At which biaxial strain in the (100) plane does the volume per atom of BaBiO3 (C2/m) come to 16.639 Å³, within 0.030 Å³? The following runs with PET-OMAD-S in UPET settle this. The workflow can run calculations only at 0, +1, +2 and +3 %.

Our first setting is +3 %. The result is 17.093 Å³. The current value is too high. Since stretching a crystal usually gives it more volume, the next setting has to lie on the side that corrects this, which is +1 %. It gives 16.627 Å³. Since this is close enough to 16.639 Å³, within the tolerance, no further runs are needed. The search took two runs in total. If one interpolates between the runs, 16.639 Å³ itself falls at about +1.05 %.